Picking one of the films with (11-20) faces that contain tellurium by its ionisation energy

Take 9 films with (11-20) faces that contain tellurium. We look for an ionisation energy of 5.29 eV, with a tolerance of 0.03 eV. We calculate one crystal after another with r2SCAN in the unnamed plane-wave code. Before these calculations, the crystal structures had been relaxed. The method for that was PBEsol. The table below lists the band gap for each candidate. These values come from earlier calculations.

```json
[
  {"candidate": "Hg5Te2Se2S(11-20)", "crystal structure": "R3m", "film": "8.8 Å", "band gap (eV)": 0.866},
  {"candidate": "ScZn2Te3H(11-20)", "crystal structure": "P-6m2", "film": "5.8 Å", "band gap (eV)": 0.898},
  {"candidate": "AlAuTe2(11-20)", "crystal structure": "P3m1", "film": "6.6 Å", "band gap (eV)": 0.586},
  {"candidate": "Mn2TeSe(11-20)", "crystal structure": "R3m", "film": "8.5 Å", "band gap (eV)": 0.383},
  {"candidate": "ZnHg4Te4Se(11-20)", "crystal structure": "R3m", "film": "6.7 Å", "band gap (eV)": 1.135},
  {"candidate": "Pb3TeSeS(11-20)", "crystal structure": "P3m1", "film": "6.5 Å", "band gap (eV)": 0.680},
  {"candidate": "Zn2Cd2TeS3(11-20)", "crystal structure": "P3m1", "film": "6.1 Å", "band gap (eV)": 2.268},
  {"candidate": "Pb5TeSeS3(11-20)", "crystal structure": "R3m", "film": "8.6 Å", "band gap (eV)": 1.447},
  {"candidate": "ZnHgTeSe(11-20)", "crystal structure": "R3m", "film": "8.6 Å", "band gap (eV)": 1.259}
]
```

Earlier results give us a hint for films with (11-20) faces that contain tellurium. Those with a larger band gap mostly have a higher ionisation energy as well. We let this guide the choice.

Take ZnHgTeSe(11-20) first. It gives 5.51 eV.

Too high. We move to ScZn2Te3H(11-20), whose band gap is smaller at 0.898 eV. That gives 5.39 eV.

Draw a straight line through the last two results. It puts the target at a band gap of about 0.597 eV. Of the crystals left, AlAuTe2(11-20) comes nearest, at 0.586 eV. It gives 5.29 eV.

This meets 5.29 eV within the tolerance. So the search has found its crystal.